## Search for the biaxial strain in the (0001) plane that gives AlInO3 (R3m) a target density

Sought: the biaxial strain in the (0001) plane at which the density of AlInO3 (R3m) reaches 5.876 g/cm³, within 0.007 g/cm³. This is answered by calculations with PBEsol in Quantum ESPRESSO. Runs can be performed at the following settings only: -1.5, -1, -0.5 and 0 %.

The search begins at 0 %, which gives 5.791 g/cm³. The value so far is too low. Since stretching a crystal usually lowers its density, -1 % was run next. It gave 5.861 g/cm³. Not far enough yet. Continuing in the same direction, the run at -1.5 % gives 5.897 g/cm³. No available setting satisfies the tolerance. -1.5 % and -1 % are neighbours whose results enclose 5.876 g/cm³, but neither is close enough. -1 % is the closest, with 5.861 g/cm³. Linear interpolation between them gives about -1.21 %.

All runs described above are listed below in the order in which they were made.

```
strain (%),density (g/cm³)
0,5.791
-1,5.861
-1.5,5.897
```